To find out which biaxial strain in the (10-10) plane brought the in-plane stress of SiC (P6_3mc) to 6.576 GPa (within 2.000 GPa), I did a series of calculations in UPET with PET-MAD-S 1.6. The set of settings open to calculation was -3, -1.5, +1.5 and +3 %, and nothing else.

The first run, at +3 %, gave 13.940 GPa. With the result too high, I used the fact that more stretching needs more tensile stress to pick the side of the next step. -1.5 % gave -7.959 GPa. From a linear estimate based on the last two runs, the target lay at about +1.5 %. I used +1.5 %, the nearest setting available, and got 7.246 GPa. Since that was close enough to 6.576 GPa, no further runs were needed.

All runs mentioned so far are collected below in the order they were carried out.

```
strain (%)	in-plane stress (GPa)
3	13.940
-1.5	-7.959
1.5	7.246
```